### Dependence of the bulk modulus of ZnO (zinc blende) on share of Zn replaced by Mg

Target: a bulk modulus of 120.35 GPa for ZnO (zinc blende), to within 0.70 GPa. Variable: share of Zn replaced by Mg. Calculations: PET-OMat-S, UPET. Calculations are available only at 0, 25, 50, 75 and 100 %.

The first run, at 100 %, gives 113.41 GPa. Run 1 was placed at a boundary setting and returned a value below the target. All remaining candidates lie on one side of it. The next run, at 75 %, returned 116.76 GPa. A straight line through the last two runs reaches the target at about 48 %. The nearest available setting is 50 %, which gives 120.35 GPa. The deviation from the target 120.35 GPa is within the tolerance, so the search stops here.

Runs are tabulated below in the sequence in which they were performed.

| share replaced (%) | bulk modulus (GPa) |
|---|---|
| 100 | 113.41 |
| 75 | 116.76 |
| 50 | 120.35 |